The question is which of 10 crystals of space group R3m reaches a minimum optical phonon frequency of 111 cm⁻¹ within 4 cm⁻¹. Calculations with PET-OMAD-S+D3(BJ) in UPET address one candidate at a time. For each candidate, the bulk modulus is already available from earlier calculations. Values are listed below.

```
candidate   bulk modulus (GPa)
AlIn4Sb3P2                53.6
Zn2PBr                    43.7
WPBr                      69.1
Sc2AlGa2N5               229.2
Zn4CdS5                   77.0
Al4B3As6N                 95.5
Cd5Te2Se2S                51.9
GaAlP2                    85.8
YAl2InN4                 200.1
Si4SnC5                  199.3
```

Among crystals of space group R3m, a higher bulk modulus mostly goes with a higher minimum optical phonon frequency, according to earlier results. The search uses this.

1. Starting with YAl2InN4, the calculation gives 102 cm⁻¹.
2. That is too low. Next comes a crystal with a higher bulk modulus: Sc2AlGa2N5, at 229.2 GPa. It gives 111 cm⁻¹.

This crystal matches the target of 111 cm⁻¹. The search ends after two runs.